We want the volume per atom of CdTe (wurtzite) at 35.34 Å³, within 0.02 Å³, and need the strain along [0001] under uniaxial stress that gets us there. Method: HSE06, program: the unnamed code. The available settings are limited to -1, -0.5, 0, +0.5 and +1 %, and the answer must be sought among these.

The first run, at 0 %, gives 35.37 Å³. With the value too high and knowing that stretching a crystal usually gives it more volume, we step over to -1 %. That run gives 35.21 Å³.

Target is somewhere between -1 % and 0 %. A run at -0.5 %, between the two, gives 35.29 Å³. So the available settings skip over the target: -0.5 % and 0 % are adjacent, their results straddle 35.34 Å³, and both are outside the tolerance. Closest is 0 % at 35.37 Å³. Linear interpolation between them suggests about -0.19 %.